The biaxial strain in the (001) plane required for Si3GeO8 (P2/m) to have a density of 4.666 g/cm³, within a tolerance of 0.007 g/cm³, is found through a series of PBE calculations in GPAW 26.7.0. Runs can be carried out at -1, 0, +1 and +2 %, and at no other setting.

The opening run is made at 0 % and gives 4.621 g/cm³. Physical reasoning fixes the next step. The present value is too low, and stretching a crystal usually lowers its density, so the search continues with −1 %, giving 4.668 g/cm³. This is within the tolerance, and the search ends after two runs.